At which biaxial strain in its plane does the minimum direct gap of GaS (single layer) come to 1.98 eV, to within 0.06 eV? This question is addressed through r2SCAN calculations carried out in GPAW 26.7.0. Only the settings 0, +1.2, +2.4 and +4.8 % are open to calculation in the present work.

The initial run was made at 0 % and produced 3.16 eV. The first run used the setting at one end of the range, and its value came out too high. That leaves only the settings on one side, so +1.2 % is tried next. It gives 2.85 eV. A linear estimate from the last two results places the target at about +4.6 %. The run was made at +4.8 %, the closest setting available, and yielded 2.02 eV. The tolerance is met, and the search is accordingly closed.